Screening crystals that contain tin for a target effective hole mass

Task: find which of 15 crystals that contain tin has an effective hole mass of 1.237 mₑ, within 0.070 mₑ. The effective hole mass is calculated for one candidate at a time, with PBE in CP2K.

The table lists the minimum direct gap for each candidate, from earlier calculations.

| candidate | structure | minimum direct gap (eV) |
|---|---|---|
| Zr2HfSnO8 | I-42m | 3.70 |
| TiSnSe4 | I-4 | 0.82 |
| Mg2ZrSnS6 | R3 | 0.99 |
| Hf3SnO8 | C2/m | 2.51 |
| SnPbB2O6 | R-3 | 3.51 |
| MgSnO3 | R-3 | 2.42 |
| TaInSn2O6 | P4/mmm | 1.78 |
| Si2SnCO8 | Immm | 2.40 |
| Zr2TiSnO8 | I-42m | 1.95 |
| Hf2GeSnO8 | Cmm2 | 2.19 |
| Ti2SnPbO6 | R32 | 1.13 |
| TaAlSn2O6 | P4/mmm | 1.26 |
| Ca2HfSnO6 | Fm-3m | 3.48 |
| KSnF3 | cubic perovskite | 1.87 |
| ZrTiSn2O8 | I-4 | 2.20 |

Earlier results for crystals that contain tin show that a larger minimum direct gap mostly goes with a larger effective hole mass. This guides the choice. Start: Zr2HfSnO8, with an effective hole mass of 1.586 mₑ. The result is above target. We move to a smaller minimum direct gap and pick Ca2HfSnO6 (3.48 eV). Result: 1.265 mₑ. The target was 1.237 mₑ. This crystal meets it, so the search stops.